We want to know at which pressure the density of Ba2CuTe3 (P-6) comes to 5.5 g/cm³, give or take 0.1 g/cm³. The calculations were done with PBE in SIESTA. Keep in mind that we can run it at 0, 2, 6 and 8 GPa, and at no other setting.

The first setting tried was 0 GPa, and it gave 4.2 g/cm³. Up to now the value is too low. It is known that pressure raises the density. Following that, the search moves on to 6 GPa, where the result is 5.5 g/cm³. This result is close enough to 5.5 g/cm³, so no further runs are needed. The search took two runs in total.